The question here is which of 8 crystals that contain titanium has a formation energy of -1.03 eV/atom to within 0.02 eV/atom. We calculate the formation energy candidate by candidate with rMS-RPBEl, using VASP 6.6.1. For reference, the table below lists the mean nearest-neighbour distance of each candidate, taken from earlier calculations.

\begin{tabular}{lrr}
\hline
candidate & structure & mean nearest-neighbour distance (Å) \\
\hline
TiS2 & Pca2\_1 & 2.401 \\
HfTi2C3 & Immm & 2.197 \\
Zr2HfTiS2O6 & C2 & 2.030 \\
ZrTiIrMo & F-43m & 2.776 \\
TiTaIrMo & F-43m & 2.728 \\
TiAlPt2 & P4/mmm & 2.676 \\
ZrTi2C3 & Immm & 2.202 \\
Ti3Co4Ag & R-3m & 2.465 \\
\hline
\end{tabular}

In earlier results for crystals that contain titanium, candidates with a larger mean nearest-neighbour distance mostly also had a higher formation energy, so we let the mean nearest-neighbour distance steer the search.

We begin with ZrTiIrMo, whose formation energy comes out at -0.54 eV/atom. To bring the result down, we pick a crystal with a smaller mean nearest-neighbour distance, namely TiAlPt2 (2.676 Å), and obtain -1.04 eV/atom. That result lies within the tolerance, which makes this crystal the one sought. The search took two runs in total.